In this protocol the strain along [001] under uniaxial stress is varied until the mean nearest-neighbour distance of NbAl2Ru3 (Cmmm), calculated with MACE-MPA-0 in MACE 0.3.16, matches 2.6470 Å within 0.0008 Å. Within the present set of calculations, the setting can take only the values 0, +1.2, +2.4 and +3.6 %, and values in between are not accessible.

We begin at 0 %, where the calculation yields 2.6408 Å.

As the current result is too low and stretching a crystal usually moves its atoms apart, the search continues on the side this indicates, with +1.2 %. That run gives 2.6465 Å.

Since this falls inside the tolerance, the search ends, after two runs in total.